Finding the biaxial strain in the (001) plane that gives InP (zinc blende) the wanted density

Let's find, for InP (zinc blende), the biaxial strain in the (001) plane at which the density is 4.732 g/cm³, allowing 0.005 g/cm³ either way. The calculations are done with PBEsol in VASP. Our options for the calculation are -0.75, 0, +0.75 and +1.5 %. Any answer has to be one of these.

First we try 0 %, which gives 4.766 g/cm³. With the value too high, and given that stretching a crystal usually lowers its density, the next setting to try is +1.5 %. It gives 4.706 g/cm³. A linear estimate from the last two runs points to about +0.85 %. Taking the nearest available setting, +0.75 %, we get 4.735 g/cm³. Here the result is inside the tolerance, and the search is done after three runs.